Finding the pressure that gives Al3NiPt (P3m1) a chosen mean nearest-neighbour distance

For Al3NiPt (P3m1), we look for the pressure at which the mean nearest-neighbour distance comes to 2.45 Å, within 0.01 Å. Each run is a calculation with PBEsol in VASP 6.6.1. Calculations are available only at the following settings: 0, 4, 8, 12 and 16 GPa.

The search begins at 0 GPa, where the result is 2.47 Å. The value so far is too high. Since pressure usually brings the atoms closer together, the next setting should lie on the side this indicates, so we try 4 GPa. It gives 2.45 Å. That is close enough to 2.45 Å, and the search stops after two runs.